## Finding the pressure at which AlGaO3 (Cm) reaches a target minimum direct gap

At what pressure is the minimum direct gap of AlGaO3 (Cm) 3.84 eV, to within 0.04 eV? We find out with PBE calculations in VASP. Runs are possible only at 0, 5, 10 and 20 GPa.

The first try uses 0 GPa and yields 3.07 eV.

The opening run takes an extreme setting. Its value comes out too low, so only the settings on one side stay in play. Next is 5 GPa, which gives 3.29 eV.

A straight line through the last two runs reaches the target near 17.5 GPa. The nearest available setting is 20 GPa, which gives 3.83 eV.

With this result inside the tolerance, the search ends. It takes three runs in all.